## Finding the biaxial strain in the (001) plane that gives Al2SbAs (P-4m2) the wanted density

Using MACE-MPA-0 in MACE, we search for the biaxial strain in the (001) plane that gives Al2SbAs (P-4m2) a density of 3.91 g/cm³, within 0.01 g/cm³. Calculations were possible only at -2, -1, 0, +1 and +2 %.

At 0 %, the first calculation gives 3.95 g/cm³. The value so far is too high. Since stretching a crystal usually lowers its density, the next setting should lie on the side that corrects this, so we try +2 %, which gives 3.89 g/cm³. A linear estimate from the last two runs puts the target near +1.3 %, so we run at +1 %, the closest setting available, and get 3.91 g/cm³. With this result inside the tolerance, we can stop the search.